### WMoSeS3 (R3m): the biaxial strain in the (0001) plane that gives a chosen volume per atom

Search over biaxial strain in the (0001) plane for WMoSeS3 (R3m). Target volume per atom: 19.2 Å³ within 0.1 Å³. Each run is a rev-vdW-DF2 calculation in VASP. Calculations can be done for -3, -1.5, 0, +1.5 and +3 % and for no other settings.

The first run is at 0 %. It gives 18.5 Å³.

Stretching a crystal usually gives it more volume. The value so far is too low. So +1.5 % is tried next. It gives 18.9 Å³.

Drawing a straight line through the two latest runs points to about +2.6 %. So the next run is at +3 %, which gives 19.3 Å³.

The value is within the tolerance. The target was 19.2 Å³. Runs made: three runs.